# Adjusting biaxial strain in the (0001) plane to set the minimum direct gap of BaHfSi3O9 (P-6c2)

Target: minimum direct gap of BaHfSi3O9 (P-6c2) equal to 4.99 eV, tolerance 0.02 eV. Variable: biaxial strain in the (0001) plane. Method: BLYP. Program: SIESTA. The crystal structures were relaxed beforehand with r2SCAN. Runs are available only at the following settings: -0.8, 0, +0.8 and +1.6 %.

The initial calculation at +1.6 % yields 4.86 eV. First run: boundary setting, value too low. Consequently only one direction is open. The next run, with 0 %, returns 5.13 eV.

A straight line through the last two runs reaches the target at about +0.83 %. The nearest available setting is +0.8 %, which gives 5.00 eV. This meets the target within the tolerance, which concludes the search.